Our task is to find, among 12 crystals of three elements, a crystal with an effective hole mass of 0.36 mₑ, within 0.03 mₑ. Each candidate is calculated in turn with PBE+D3(BJ), using CP2K.

Before starting, we list the minimum direct gap of each candidate, which is known from earlier calculations.

\begin{tabular}{lr}
\hline
candidate & minimum direct gap (eV) \\
\hline
Mg2SnSe3 (Immm) & 1.072 \\
BaAg2S2 (P-3m1) & 0.845 \\
Al4Sb3As (Amm2) & 0.506 \\
Ga2AsP (P3m1) & 0.830 \\
RbAgI2 (P-3m1) & 2.230 \\
CdHgCl4 (P-4m2) & 1.840 \\
Sn5Se2S8 (P3m1) & 1.067 \\
In6Se5S (Cm) & 0.359 \\
ZnSn5O6 (Pmm2) & 1.631 \\
Al5Sb4As (R3m) & 0.485 \\
Sr2TeO (R-3m) & 1.082 \\
AlInS3 (P6\_3/mmc) & 1.134 \\
\hline
\end{tabular}

Since earlier results for crystals of three elements mostly pair a larger minimum direct gap with a larger effective hole mass, we can use the minimum direct gap to steer the search among these candidates. Our first choice is Al5Sb4As, for which we obtain 0.19 mₑ. As the last result is too low, we pick Ga2AsP, whose minimum direct gap of 0.830 eV is larger, and find 0.14 mₑ. Contrary to the rule of thumb, Ga2AsP took us further from the target, which shows that the minimum direct gap does not decide everything. The search goes on. Since the value is too low, the search turns to a larger minimum direct gap, choosing Sr2TeO (1.082 eV). It gives 0.38 mₑ. The result lies close enough to the target of 0.36 mₑ, and this crystal is therefore the one sought.